## Band gap among crystals that contain zirconium

Among 13 crystals that contain zirconium, one is sought whose band gap equals 0.4 eV, to within 0.1 eV. Candidates are calculated one after another with PBEsol, using SIESTA. The calculations rest on crystal structures obtained beforehand by relaxation with PBE. The candidates and their known values of the mean atomic mass are presented in the following table.

| candidate | structure | mean atomic mass (u) |
|---|---|---|
| ZrHfMo2O8 | P2/m | 49.1 |
| ZrGe | NiAs type | 81.9 |
| Zr2TiO6 | P-3m1 | 36.3 |
| Zr3Ge3N8 | Imm2 | 43.1 |
| Zr3Ti4NbSi8 | Pmm2 | 48.9 |
| ZrTiPb2O6 | Amm2 | 64.9 |
| SrZrTe3 | P6_3/mmc | 112.3 |
| ZrO2 | P2_1/c | 41.1 |
| Zr4WC5 | R-3m | 60.9 |
| KLaZr2O6 | P4/mmm | 45.6 |
| ZrSiO4 | Cmmm | 30.6 |
| ZrHfC2 | R-3m | 73.4 |
| ZrTiO4 | Cmmm | 33.8 |

The choice of candidates rests on earlier findings for crystals that contain zirconium, according to which their mean atomic masses and band gaps mostly vary in opposite directions.

For Zr4WC5, the first candidate, the band gap is found to be 0.0 eV. Because this value is below the target, the next calculation concerns ZrHfMo2O8, whose mean atomic mass is lower, at 49.1 u. It returns 0.5 eV. Accordingly, this is the crystal sought, and no further candidates need to be examined.